## Finding the biaxial strain in the (001) plane at which W2MoSi6 (C222) reaches a target in-plane stress

At which biaxial strain in the (001) plane does the in-plane stress of W2MoSi6 (C222) come to 3.909 GPa, within 0.400 GPa? This question is answered here with PBE calculations in SIESTA. Only the settings -1, -0.5, +0.5 and +1 % were available for the runs.

I started with a run at −0.5 %, which gives −2.134 GPa. Physics gives a clear hint here: more stretching needs more tensile stress. With the value too low, the next setting to try was +1 %, and it produced 3.896 GPa. This meets the target of 3.909 GPa within the tolerance, which brought the search to an end.